# Which of the crystals of 5 elements has the wanted band gap

The aim is to find, among 12 crystals of 5 elements, one with a band gap of 3.764 eV, within 0.100 eV. Candidates are calculated one at a time with LDA in VASP 6.6.1. The mean atomic mass of each candidate is already known and is listed below.

```
candidate	structure	mean atomic mass (u)
Mg2Sc2AlGaO8	Pm	25.94
Cr2Au6BrClO8	P4mm	84.95
Zn8Cd2Te5Se4S	Pm	86.69
Zn5CdTeSe3S2	Cm	72.33
LaNbSiGeO8	I-4m2	38.38
TiNbVWO8	Cm	41.96
YScGaInN4	P2/m	46.80
TaCrWAsP2	Cm	92.28
Cr2WMoPb4O12	I4/mmm	70.23
BaSrTiSnO6	F-43m	48.75
BaYFeCuO5	P4mm	47.29
BaSrCuBrO2	R-3m	66.73
```

For crystals of 5 elements, earlier results indicate that the band gap is mostly smaller where the mean atomic mass is higher, which informs the choice of candidate.

The first candidate is YScGaInN4, with a band gap of 1.453 eV. Too low. Next comes Mg2Sc2AlGaO8, whose mean atomic mass is lower at 25.94 u, and it gives 3.804 eV. This is within the tolerance of the target, so this crystal is the one sought.